The question for this part of the work was at what pressure the lattice parameter a of CuAu (P4/mmm) comes to 2.807 Å, within 0.002 Å. We answered it with r2SCAN calculations in VASP. The calculations could only be carried out at 0, 3, 6, 9 and 12 GPa, so the answer has to be read from these settings.

The first run, at 0 GPa, gave 2.855 Å. The value obtained so far was too high, and since pressure usually shortens the lattice parameters, the search moved to 3 GPa, which gave 2.839 Å.

Following a straight line through the previous two results, we expected to meet the target at about 9.0 GPa. The closest available setting, 9 GPa, gave 2.813 Å. The value moved toward the target but did not reach it, so we pushed on to 12 GPa and obtained 2.803 Å. The search ended without a setting that meets the tolerance. The target of 2.807 Å lies between the results for the neighbouring settings 9 GPa and 12 GPa, but neither comes close enough, and the nearer of the two is 12 GPa with 2.803 Å. A straight line between the two results reaches the target at about 10.8 GPa.